Target: a uniaxial stress of 1.7 GPa for NiPtSi2 (Pmc2_1), within 0.3 GPa. Setting varied: strain along [010] under uniaxial stress. Method: PBE in SIESTA 5.4.2. The data set covers -2, -1, +1 and +2 % and no other settings.

First run: at -2 %, -3.5 GPa. The last value was too low. It is known that more stretching needs more tensile stress. The next run therefore uses -1 %, and the result is -1.8 GPa. A linear estimate places the target at about +1.1 %. So the next run is at +1 %, which gives 1.7 GPa. This matches the target of 1.7 GPa within the tolerance. The search stops after three runs.